## Matching a required density of states near the Fermi level within a set of crystals that contain lead

Calculations with PBE+D3 in CP2K were run one candidate at a time to find which of 12 crystals that contain lead gives a density of states near the Fermi level of 0.536 states/eV per atom within 0.020 states/eV per atom.

Known values of the mean atomic mass for the candidates are tabulated below.

| candidate | structure | mean atomic mass (u) |
|---|---|---|
| PbBi | WC type | 208.1 |
| SrCuPbO3 | Imm2 | 67.7 |
| Al2GePbI2 | P3m1 | 97.9 |
| Li2SiPbO4 | Pmmm | 39.1 |
| SrPb | Cmcm | 147.4 |
| GePb2C | R3m | 124.8 |
| La6ZnPbC2 | P4/mmm | 113.0 |
| GeSn2Pb3 | Imm2 | 155.3 |
| Li3Pb | Fm-3m | 57.0 |
| Ag2SiPbO4 | Pmmm | 64.4 |
| Si2Ge3Pb2C | Pm | 87.6 |
| Ge2SnPb | P3m1 | 117.8 |

Earlier results for crystals that contain lead showed that those with a higher mean atomic mass mostly had a higher density of states near the Fermi level. This trend was used to choose the next candidate.

A first calculation for SrCuPbO3 returned 0.131 states/eV per atom.

Since the value fell short of the target, GeSn2Pb3 was chosen for its higher mean atomic mass of 155.3 u. The result was 0.211 states/eV per atom.

To bring the value up, a higher mean atomic mass was needed. PbBi, at 208.1 u, was calculated and returned 0.547 states/eV per atom.

The requirement was met, and no further crystals were examined.